Among 10 crystals that contain tin, one with a Debye temperature of 321 K within 10 K is sought. PBEsol calculations in VASP, one candidate at a time.

The candidates with their known mean atomic mass:

```json
[
  {"candidate": "Ba2SnO4", "structure": "I4/mmm", "mean atomic mass (u)": 65.34},
  {"candidate": "SnPb", "structure": "P4/mmm", "mean atomic mass (u)": 162.95},
  {"candidate": "HgSnTeSe", "structure": "Pmm2", "mean atomic mass (u)": 131.47},
  {"candidate": "ZrPtSn", "structure": "half-Heusler", "mean atomic mass (u)": 135.00},
  {"candidate": "Hf2GeSnO8", "structure": "Immm", "mean atomic mass (u)": 56.36},
  {"candidate": "BaSn2PbO6", "structure": "Amm2", "mean atomic mass (u)": 67.79},
  {"candidate": "Si2Ge3Sn", "structure": "I-4m2", "mean atomic mass (u)": 65.46},
  {"candidate": "AuPdSn8", "structure": "C222", "mean atomic mass (u)": 125.31},
  {"candidate": "PtSn", "structure": "CsCl type", "mean atomic mass (u)": 156.90},
  {"candidate": "Zr3TiPd4Sn4", "structure": "P-43m", "mean atomic mass (u)": 101.84}
]
```

Previous results for crystals that contain tin mostly pair a higher mean atomic mass with a lower Debye temperature, and candidates are chosen accordingly.

The first candidate, Ba2SnO4, gives 375 K. The result is too high, which points to a higher mean atomic mass. The next candidate is therefore BaSn2PbO6, with a mean atomic mass of 67.79 u, and it gives 422 K. Contrary to the rule of thumb, BaSn2PbO6 moved the result away from the target. Something besides mean atomic mass matters here. The search goes on. With the value too high, the next candidate is Zr3TiPd4Sn4, with a higher mean atomic mass (101.84 u). It yields 326 K. Close enough to 321 K, so this is the crystal sought.